This search looks among 9 crystals that contain selenium for one whose density is 8.6 g/cm³ within 0.2 g/cm³, calculating candidates one by one with PBE+D3(BJ) in VASP.

Each candidate's mean atomic mass, already known, appears in the table below.

| candidate | mean atomic mass (u) |
|---|---|
| HSe12 (C2) | 73.0 |
| WSe2 (P6_3/mmc) | 113.9 |
| Sn4Se3 (P-1) | 101.7 |
| InSe (R3m) | 96.9 |
| ZrBiSe3 (P3m1) | 107.4 |
| LiSe2 (fluorite) | 55.0 |
| WSe2 (R3m) | 113.9 |
| PtSeS (P3m1) | 102.0 |
| MgSe (rock salt) | 51.6 |

Among crystals that contain selenium, a higher mean atomic mass has mostly gone with a higher density in earlier results, which helped direct the search. Starting with Sn4Se3, the calculated density is 6.1 g/cm³. With the result too low, the search moves to WSe2 (P6_3/mmc), whose mean atomic mass of 113.9 u is higher, and obtains 9.5 g/cm³. This is too high, so a crystal with a lower mean atomic mass comes next: PtSeS, whose mean atomic mass is 102.0 u. It gives 9.2 g/cm³. After three runs, no untried candidate remains with a mean atomic mass between 101.7 u and 102.0 u, which is the interval where the results and the guiding rule place the wanted crystal. Of the crystals computed, PtSeS came closest, with 9.2 g/cm³.